# Strain along [1-100] under uniaxial stress as a means to set the uniaxial stress of Ga3InS4 (P3m1)

At which strain along [1-100] under uniaxial stress does the uniaxial stress of Ga3InS4 (P3m1) come to -1.2 GPa, within 0.3 GPa? This is answered with MACE-MPA-0+D3(BJ) in MACE. Runs are available only at -3, -1.5, +1.5 and +3 %.

The search starts at +3 %. This gives 2.4 GPa.

So far the value is too high. It is known that more stretching needs more tensile stress. The search therefore moves to +1.5 %, which gives 1.3 GPa.

A straight line through the last two runs reaches the target at about -1.9 %. The nearest setting available is -1.5 %. It gives -1.4 GPa.

That is within the tolerance, so no further run is needed.